**Matching a target band gap among crystals of space group Fm-3m**

The question is which of 12 crystals of space group Fm-3m has a band gap of 1.269 eV, to within 0.100 eV. We answer it with vdW-DF-C09 calculations in SIESTA 5.4.2, one candidate at a time. For each candidate, the mean nearest-neighbour distance is known from earlier calculations and appears in the table below.

```
candidate   mean nearest-neighbour distance (Å)
Li3As                                    2.6588
Ba2ZrTiO6                                2.1750
Cs2ScAgCl6                               2.7128
Sr2HfTiO6                                2.1371
Cd7Ag                                    3.0430
InPt7                                    2.8066
Ba2TiSnO6                                2.1637
InAg7                                    2.8987
Cs2MnTlH6                                2.0954
Ba2ZrPbO6                                2.2704
InPd7                                    2.7778
CaPbF6                                   2.1107
```

Among crystals of space group Fm-3m, a larger mean nearest-neighbour distance mostly goes with a smaller band gap in earlier results. We use this trend to choose the next candidate. The first candidate, Sr2HfTiO6, gives 2.506 eV. This is too high, so we turn to a crystal with a larger mean nearest-neighbour distance: Li3As, with 2.6588 Å, gives 1.232 eV. The result identifies this crystal as the one sought.